## W (bcc): adjusting biaxial strain in the (001) plane to reach a chosen strain normal to the plane

We look for the biaxial strain in the (001) plane that gives W (bcc) a strain normal to the plane of 0.9 %, to within 0.2 %, using PET-OMat-S in UPET 0.3.1. We can run the calculations only at -2, -1, +1 and +2 %.

We begin with +1 %, which yields −0.8 %.

We know that a crystal that is stretched in a plane usually gets thinner across it. With the value too low, the next setting is −1 %, and it returns 0.8 %. That lies close enough to 0.9 %, and the search ends after two runs.